# A minimum optical phonon frequency to order: picking from crystals that contain phosphorus

One by one, 13 crystals that contain phosphorus can be calculated with PET-OMAD-S in UPET. The question is which of them has a minimum optical phonon frequency of 118.45 cm⁻¹, within 4.00 cm⁻¹.

For each candidate, the table below gives its mean atomic mass, which is known beforehand.

| candidate | mean atomic mass (u) |
|---|---|
| Al2GaAs2P (Cm) | 50.8 |
| Ga5SbAs2P2 (I-4m2) | 68.2 |
| Al3PN2 (Imm2) | 23.3 |
| InB3P4 (R3m) | 33.9 |
| Al4InP5 (R3m) | 37.8 |
| Nb3AsP2 (C2) | 69.3 |
| Al3GaPN3 (P3m1) | 28.0 |
| InAgPBr (P2/m) | 83.4 |
| HfCu2P2 (P-3m1) | 73.5 |
| Li3P (P6_3/mmc) | 12.9 |
| Al2Ga3InP6 (Cm) | 47.0 |
| In3SbPN (P3m1) | 85.2 |
| GePbP2 (I-42d) | 85.4 |

A pattern from earlier results for crystals that contain phosphorus helps here: those whose mean atomic mass is higher mostly have a minimum optical phonon frequency that is lower.

The first candidate is HfCu2P2, with a minimum optical phonon frequency of 103.57 cm⁻¹. That is too low, so the next candidate should have a lower mean atomic mass: Nb3AsP2, at 69.3 u. It gives 117.39 cm⁻¹. That is close enough to the target to end the search, after two runs, with this crystal.